The aim is to find, among 10 lead-doped crystals, a crystal whose substitution energy is 2.4 eV within 0.2 eV. We calculate one candidate after another, using SevenNet-0 in SevenNet. The table below gives the distance to the site's neighbours for each candidate, as obtained in earlier calculations.

| candidate | crystal structure | defect | mean distance to neighbours (Å) |
|---|---|---|---|
| Ge3Sn3TeSe5 | P3m1 | Pb-doped, cell of 36 atoms | 3.1914 |
| TiAl | WC type | Pb-doped, cell of 36 atoms | 2.9585 |
| TaNb2CN2 | P3m1 | Pb-doped, cell of 24 atoms | 2.4541 |
| GaNi | CsCl type | Pb-doped, cell of 32 atoms | 2.7015 |
| AlBO3 | R-3c | Pb-doped, cell of 40 atoms | 2.2862 |
| GaInSbP | P3m1 | Pb-doped, cell of 36 atoms | 2.8846 |
| ZnSe | wurtzite | Pb-doped, cell of 36 atoms | 2.8301 |
| SrLaGaO4 | I4mm | Pb-doped, cell of 35 atoms | 2.2288 |
| K2NaInP2 | C2/c | Pb-doped, cell of 24 atoms | 2.8270 |
| LiNbO3 | R3c | Pb-doped, cell of 40 atoms | 2.5205 |

Among lead-doped crystals, a larger distance to the site's neighbours has mostly gone together with a lower substitution energy in earlier results. This helps us decide which candidate to try.

Starting with Pb-doped GaInSbP, we get 0.7 eV. Too low, so we move to a smaller distance to the site's neighbours and try Pb-doped LiNbO3 (2.5205 Å). Its result is 3.0 eV. Going by a linear estimate through the last two results, the target lies at a distance to the site's neighbours near 2.6155 Å. Among the remaining crystals, Pb-doped GaNi is closest with 2.7015 Å, and it gives 2.0 eV. After three runs, the search stops without finding the crystal. The rule behind the search places its distance to the site's neighbours between 2.5205 Å and 2.7015 Å, and no candidate left untried has a value there. The nearest we came was Pb-doped GaNi, with 2.0 eV.